At which strain along a shortest lattice vector under uniaxial stress does the mean nearest-neighbour distance of CdSnSe2 (single layer) reach 2.6562 Å? We allow a tolerance of 0.0005 Å and find the answer with MACE-MPA-0+D3(BJ) calculations in MACE 0.3.16. The settings available to us are limited to 0, +0.75, +1.5 and +3 %, so the search has to stay within these values.

The search starts at +1.5 %, where the result is 2.6586 Å.

The value so far is too high. We know that stretching a crystal usually moves its atoms apart, so the next setting should lie on the side this points to. We try +0.75 %, which gives 2.6562 Å. That result lies within the tolerance, and we can stop here. The search took two runs.